The aim is to identify, among 13 films with (11-20) faces, a crystal whose surface energy is 0.473 J/m² within 0.040 J/m². Calculations with PBEsol in VASP 6.6.1 are performed on one candidate at a time. Previous calculations have established the mean nearest-neighbour distance of each candidate, and these values are summarized in the table.

\begin{tabular}{lrrr}
\hline
candidate & crystal structure & film & mean nearest-neighbour distance (Å) \\
\hline
MgZnTe2(11-20) & R3m & 6.6 Å & 2.64 \\
In4CdP4Se(11-20) & R3m & 6.3 Å & 2.52 \\
Cd3Se2S(11-20) & P-3m1 & 7.9 Å & 2.57 \\
Ga3Sb2P(11-20) & P3m1 & 4.2 Å & 2.45 \\
MgHgTeSe(11-20) & P3m1 & 4.4 Å & 2.59 \\
Al4AsP3(11-20) & R3m & 3.9 Å & 2.31 \\
ZnHgTeSe(11-20) & P3m1 & 8.6 Å & 2.50 \\
BaPtSb(11-20) & P-6m2 & 4.5 Å & 2.81 \\
Sc2O3(11-20) & R-3 & 5.4 Å & 2.01 \\
LiCdO2(11-20) & R-3m & 4.8 Å & 2.04 \\
ScAlTeC(11-20) & R3m & 15.2 Å & 2.13 \\
CoNiPt2Si2(11-20) & R3m & 5.7 Å & 2.29 \\
AlAs(11-20) & wurtzite & 6.0 Å & 2.44 \\
\hline
\end{tabular}

Earlier results for films with (11-20) faces show that those with a larger mean nearest-neighbour distance mostly have a lower surface energy, and this tendency guides the choice of candidates.

The first calculation concerns ZnHgTeSe(11-20) and yields a surface energy of 0.212 J/m².

The value lies below the target. The next candidate is therefore AlAs(11-20), with a smaller mean nearest-neighbour distance of 2.44 Å, and its calculation yields 0.787 J/m².

A straight line through the last two results places the target at a mean nearest-neighbour distance of about 2.47 Å. Among the remaining candidates, Ga3Sb2P(11-20) comes nearest, with 2.45 Å, and gives 0.451 J/m².

At 0.451 J/m², the value obtained for Ga3Sb2P(11-20) meets the target, and the search concludes after three runs.